Among crystals that contain lutetium: a crystal with a target formation energy

Among 12 crystals that contain lutetium, the one with a formation energy of -2.8809 eV/atom, within 0.1000 eV/atom, is sought. The formation energy is calculated for one candidate at a time, with PBE in GPAW.

Earlier work provides mean nearest-neighbour distance for each candidate, as listed in the following table.

\begin{tabular}{lrr}
\hline
candidate & structure & mean nearest-neighbour distance (Å) \\
\hline
LuPtSb & half-Heusler & 2.8318 \\
LuAsO4 & I4\_1/amd & 1.8160 \\
LuAlO3 & I4/mcm & 1.9692 \\
Lu2Ga3In3 & Pmm2 & 3.0269 \\
LuAlSn & Imma & 2.9241 \\
LuMgScO4 & I4mm & 1.9422 \\
Lu2CdS4 & spinel & 2.6023 \\
LuSi2 & P6/mmm & 2.5863 \\
SrLuCuS3 & Cmcm & 2.5127 \\
LuVO4 & I4\_1/a & 1.8376 \\
LuYBiAs & R3m & 2.9498 \\
La2LuAlO6 & P4/mmm & 2.1197 \\
\hline
\end{tabular}

For crystals that contain lutetium, earlier results indicate that mean nearest-neighbour distance and formation energy mostly rise together. The candidates are chosen with this in mind.

For LuAlSn, taken first, a formation energy of -0.3110 eV/atom is found. Too high a value is found. Next comes LuVO4, whose mean nearest-neighbour distance is smaller, at 1.8376 Å. The result is -2.8898 eV/atom. This crystal meets the requirement. The search is finished after two runs.